## Finding the biaxial strain in the (0001) plane that gives Ru4Si3Ge (R3) a set density

We want to find the biaxial strain in the (0001) plane at which the density of Ru4Si3Ge (R3) reaches 8.98 g/cm³, within 0.03 g/cm³. We answer this with calculations using r2SCAN in GPAW 26.7.0. The runs are limited to -4.5, -3, -1.5 and 0 %.

At -4.5 %, the first run gives 9.21 g/cm³. The value so far is too high. We know that stretching a crystal usually lowers its density. So the next run used -1.5 %. It gave 8.87 g/cm³.

From the last two runs, a straight line puts the target near -2.5 %. We use -3 %, which is nearest. This gives 9.04 g/cm³. The settings -3 % and -1.5 % are neighbours. The target of 8.98 g/cm³ lies between their results. Neither result is within the tolerance. The closest one is -3 %, with 9.04 g/cm³. A straight line between the two results reaches the target at about -2.5 %.

Every run from the steps above appears in the table below, with the first run at the top.

| strain (%) | density (g/cm³) |
|---|---|
| -4.5 | 9.21 |
| -1.5 | 8.87 |
| -3 | 9.04 |